At what biaxial strain in the (10-10) plane does the volume per atom of Au5Sn (R32) reach 18.058 Å³, to within 0.010 Å³? We answer this with PBEsol calculations in VASP 6.6.1. Since calculations could be done at -0.8, 0, +0.8 and +1.6 % only, the question must be answered among these values.

Starting at 0 %, we find 17.861 Å³. Because stretching a crystal usually gives it more volume and the current value is too low, the search moves to +0.8 %. The result there is 17.948 Å³. A linear estimate based on the last two results gives about +1.81 %. The closest setting available is +1.6 %, and there the result is 18.055 Å³. This lies within the tolerance, so 18.058 Å³ counts as reached after three runs in total.